# Finding the strain along the line at right angles to a shortest lattice vector under uniaxial stress that gives C (single layer) a wanted minimum optical phonon frequency

At which strain along the line at right angles to a shortest lattice vector under uniaxial stress does the minimum optical phonon frequency of C (single layer) reach 829.8 cm⁻¹, within 0.5 cm⁻¹? We answer this with non-SCC DFTB+LJ calculations in DFTB+. Only the settings -2, -1, 0, +1 and +2 % are available for runs.

The search begins at -1 %, which gives 833.3 cm⁻¹.

The result lies above the target. A second run at -2 % shows which way to go: it gives 829.9 cm⁻¹.

That is close enough to the target of 829.8 cm⁻¹, and we are done after two runs.